Here the task is to pick, out of 11 films that contain nickel, one whose surface energy is 1.9 J/m², within 0.1 J/m². Each candidate is run separately with LDA in Quantum ESPRESSO 7.5. From earlier calculations, the mean nearest-neighbour distance of each candidate is already known:

| candidate | crystal structure | film | mean nearest-neighbour distance (Å) |
|---|---|---|---|
| Ni3Mo(100) | Pmmn | 6.2 Å | 2.44 |
| Ni6Pt(100) | C2/m | 5.0 Å | 2.38 |
| InNi4Sb(11-20) | P-6m2 | 8.4 Å | 2.47 |
| CoNiSi4(11-20) | R-3m | 3.7 Å | 2.26 |
| FeNi4(001) | Immm | 6.1 Å | 2.35 |
| TiNiGe(100) | Pnma | 6.1 Å | 2.32 |
| Y2Ni2SiTe(11-20) | R3m | 6.4 Å | 2.47 |
| TiNi(001) | Cmcm | 13.8 Å | 2.47 |
| NiPd(11-20) | R-3m | 5.3 Å | 2.44 |
| CoNi2Pd3(100) | C2/m | 12.8 Å | 2.50 |
| FeNiB2(010) | Amm2 | 8.4 Å | 1.91 |

Among films that contain nickel, a larger mean nearest-neighbour distance mostly goes with a lower surface energy, at least in earlier results. That is a useful guide here.

Starting with Ni3Mo(100), the result is 2.8 J/m². To bring the value down, CoNi2Pd3(100) is next, as its mean nearest-neighbour distance is larger (2.50 Å). The result is 1.9 J/m². Close enough: this is the crystal that was wanted.